Here the question is which of 12 crystals of space group I-4 gives a formation energy of -1.9619 eV/atom. A deviation of 0.1000 eV/atom is allowed. The formation energy is calculated candidate by candidate, using MACE-MPA-0+D3(BJ) in MACE.

The table lists the mean atomic mass of each candidate. These values are already known.

| candidate | mean atomic mass (u) |
|---|---|
| Ga2HgTe4 | 121 |
| LiIn2CuSe4 | 77 |
| ZrSiGePbO8 | 44 |
| BaSrTiSnO6 | 49 |
| Al2CuAuS4 | 55 |
| Al4As2PN | 38 |
| NaLiIn2Se4 | 72 |
| Mg4ZrGeO8 | 28 |
| CdCu2GeTe4 | 103 |
| Zr2HfSnO8 | 51 |
| ZnCu2GeTe4 | 97 |
| Al4GaAs5 | 55 |

Earlier results cover crystals of space group I-4. In them, the formation energy is mostly higher where the mean atomic mass is higher. This helps decide which candidate to try. First comes Al4GaAs5. Its result is -0.4046 eV/atom. That is too high. So the next crystal should have a lower mean atomic mass. The choice is Mg4ZrGeO8, with a mean atomic mass of 28 u. It gives -2.7451 eV/atom. A linear estimate from the last two results gives a mean atomic mass of about 37 u. Al4As2PN is nearest among those left. Its mean atomic mass is 38 u, and it gives -0.6243 eV/atom. Consider where the search now stands. Judging by the results and the search rule, the wanted mean atomic mass lies between 28 u and 38 u. Every candidate still untried falls outside this interval. The best result so far is that of Mg4ZrGeO8. It reached -2.7451 eV/atom. The search therefore closes without a match.